My aim in this section is to find the biaxial strain in the (001) plane at which Si (Ia-3) attains an in-plane stress of -3.6 GPa, to within 0.4 GPa. The calculations were done with PBE, using VASP 6.6.1. Calculations are available only at the following settings: -2, -1, +1 and +2 %.

I started the search at +1 %, where the value comes out as 1.9 GPa. The value so far is too high. Since more stretching needs more tensile stress, I move to -2 %, which gives -3.7 GPa. This lies within the tolerance of the target, so I end the search here, after two runs. An interpolation between the runs puts the setting for exactly -3.6 GPa at roughly -1.95 %.